## Setting the biaxial strain in the (001) plane to obtain a given band gap for BiIO (P4/nmm)

To find where the band gap of BiIO (P4/nmm) equals 1.67 eV within 0.01 eV, we vary the biaxial strain in the (001) plane and calculate each setting with PBE+D3(BJ) in VASP. We compute this quantity only at -0.8, 0, +0.8 and +1.6 %.

Starting at +1.6 %, we obtain a value of 1.47 eV. Because the first run sits at an extreme setting and its value falls short of the target, every remaining candidate lies on one side. The next run uses 0 % and yields 1.60 eV. The straight line through the two most recent points crosses the target at roughly -0.86 %. Running at -0.8 %, as close as the settings allow, gives 1.67 eV. This result lies within the tolerance, and the search ends.